### Worked example: the biaxial strain in the (0001) plane at which ZrWC2 (P-6m2) reaches a given volume per atom

We wish to know the biaxial strain in the (0001) plane at which the volume per atom of ZrWC2 (P-6m2) comes to 11.431 Å³, give or take 0.040 Å³. Calculations with PBEsol, carried out in ABINIT, will settle the question. The settings at which a run can be made are -1.2, 0, +1.2 and +2.4 %, and none besides.

We begin at 0 % and obtain 11.549 Å³. Our value is too high at this stage. Since stretching a crystal usually gives it more volume, the next setting to try is -1.2 %, and it gives 11.326 Å³. No available setting meets the tolerance. The target, 11.431 Å³, falls between the results at the neighbouring settings -1.2 % and 0 %, and the nearer of them is -1.2 %, giving 11.326 Å³. Interpolating linearly between the two, we would reach the target at roughly -0.6 %.